Finding a crystal with a target transverse speed of sound among crystals with the Heusler structure

The task is to find which of 11 crystals with the Heusler structure has a transverse speed of sound of 3.41 km/s, within 0.08 km/s. The transverse speed of sound is calculated for one candidate at a time with PET-OMat-S in UPET.

The table below lists the volume per atom of every candidate, as known from earlier calculations.

| candidate | volume per atom (Å³) |
|---|---|
| Mn2MoSi | 12.07 |
| ScTaRu2 | 16.11 |
| Ti2CuMo | 15.09 |
| CrCo2Si | 11.20 |
| MgNi2Sb | 14.70 |
| Ac2ZnPb | 33.47 |
| Al2RhOs | 13.62 |
| LiIn2Pt | 18.05 |
| NbV2W | 15.25 |
| NaLi2P | 15.21 |
| Ti2AlMo | 16.02 |

For crystals with the Heusler structure, earlier results suggest that the transverse speed of sound is mostly lower when the volume per atom is larger. The choice of candidates follows this trend.

First up is Ac2ZnPb, with a result of 1.17 km/s. Too low, so we choose a smaller volume per atom. The next candidate is LiIn2Pt (18.05 Å³), which gives 1.74 km/s. Since the value is too low, we pick CrCo2Si, whose volume per atom is smaller at 11.20 Å³. The calculation gives 3.33 km/s. That is close enough: CrCo2Si gives 3.33 km/s. The search took three runs.